To answer at which share of Mo replaced by W the density of HfTa2Mo3C6 (Pm) reaches 14.8 g/cm³ within 0.2 g/cm³, runs with PBEsol in GPAW are carried out. Within this work, runs are possible at 0, 33.3, 66.7 and 100 % and at no other settings.

At 66.7 %, the first run yields 13.8 g/cm³. One run does not reveal in which direction a higher value lies, so a second run is made at 33.3 %. The result is 12.7 g/cm³.

A straight line through the last two runs reaches the target at about 97 %. The nearest available setting is 100 %, and it gives 14.9 g/cm³. This is within the tolerance, so the search ends here.